At which pressure does the lattice parameter c of LaScAl2O6 (P4/mmm) reach 7.406 Å, within 0.005 Å? Calculations with CHGNet 0.3.0 in the chgnet package answer this. The data set covers 0, 3, 6 and 9 GPa and no other settings.

We start at 0 GPa. This gives 7.436 Å.

The value so far is too high. Since pressure usually shortens the lattice parameters, the next run uses 3 GPa. It gives 7.404 Å. The result is within the tolerance, so no further run is needed.